**Setting the volume per atom of Sc4InN5 (R-3m) by varying the biaxial strain in the (0001) plane**

Which biaxial strain in the (0001) plane gives Sc4InN5 (R-3m) a volume per atom of 11.206 Å³, within 0.030 Å³? We address this with PBEsol calculations in VASP. Calculations are available only at -1.6, -0.8, 0, +0.8 and +1.6 %.

The first run, at 0 %, gives 11.470 Å³. The result to date is too high. The next step follows from the fact that stretching a crystal usually gives it more volume. Setting -0.8 % gives 11.331 Å³.

The last two runs define a straight line. This line meets the target at about -1.52 %. We use -1.6 %, the nearest available setting, and obtain 11.194 Å³. The search is complete after three runs, as this result lies within the tolerance.